# Screening crystals that contain nitrogen for a target minimum direct gap

Among 11 crystals that contain nitrogen, we look for one with a minimum direct gap of 1.87 eV within 0.06 eV, calculating candidates one at a time with PBEsol+D3(BJ) in GPAW 26.7.0. The structures had been relaxed with PBE+D3(BJ) before these calculations.

For all candidates, the mean atomic mass is known beforehand and listed below.

| candidate | structure | mean atomic mass (u) |
|---|---|---|
| Al2GaBN4 | P-6m2 | 23.8 |
| GaBAsN | P-6m2 | 42.4 |
| GaN | P6_3mc | 41.9 |
| GaB3PN3 | Pmm2 | 21.9 |
| Al2GaBN4 | Amm2 | 23.8 |
| InBAsN | P-6m2 | 53.6 |
| AlIn2B3N6 | P-6 | 31.1 |
| InH4NF4 | I4/mcm | 20.9 |
| InB3PN3 | Pmm2 | 27.5 |
| AlGa5N6 | P-6m2 | 38.3 |
| GaAlN2 | P-6m2 | 31.2 |

Among crystals that contain nitrogen, a higher mean atomic mass has mostly gone with a smaller minimum direct gap in earlier results. The choice is guided by this.

We start with AlIn2B3N6, whose minimum direct gap comes out as 2.02 eV. This is too high, so a crystal with a higher mean atomic mass follows: GaAlN2 (31.2 u), which gives 2.01 eV. A higher mean atomic mass should lower the result, so GaN (P6_3mc) (41.9 u) is calculated next, giving 1.30 eV. Since the result is too low, we turn to a lower mean atomic mass and take AlGa5N6 (38.3 u). It gives 1.66 eV. After four runs, the search (target: 1.87 eV) ended without a match. The results and the guiding rule point to a mean atomic mass between 31.2 u and 38.3 u, yet no remaining candidate lies in that interval. The closest result was 2.01 eV, for GaAlN2.